Goal: a minimum direct gap of 1.903 eV, within 0.200 eV. Candidates: 12 crystals that contain aluminium. Method: r2SCAN in GPAW 26.7.0, one candidate per run. These calculations start from structures relaxed with PBE.

Each candidate has a known mean atomic mass, as follows:

| candidate | structure | mean atomic mass (u) |
|---|---|---|
| AlIn2SbAs2 | I-4m2 | 88 |
| RbAlF4 | P4/mbm | 31 |
| AlIn2N3 | P-3m1 | 50 |
| Al2Cu2Se3S | C2 | 56 |
| Al2GaInO6 | P-6m2 | 33 |
| Al3Ga2As2P3 | Imm2 | 46 |
| CsAlBr4 | Pnma | 80 |
| Al2SbP | R3m | 52 |
| AlIn4P5 | I-4 | 64 |
| AlGaInAs3 | P3m1 | 73 |
| YAlN2 | P3m1 | 36 |
| Al4AsP3 | Amm2 | 34 |

In crystals that contain aluminium, mean atomic mass and minimum direct gap mostly move in opposite directions: a higher mean atomic mass goes with a smaller minimum direct gap. Earlier results show this, and we use it here.

We start with YAlN2. The result is 2.975 eV. Above the target. Next candidate: Al3Ga2As2P3, with a higher mean atomic mass of 46 u. Result: 1.963 eV. The result is within the tolerance of the target. We have found the crystal.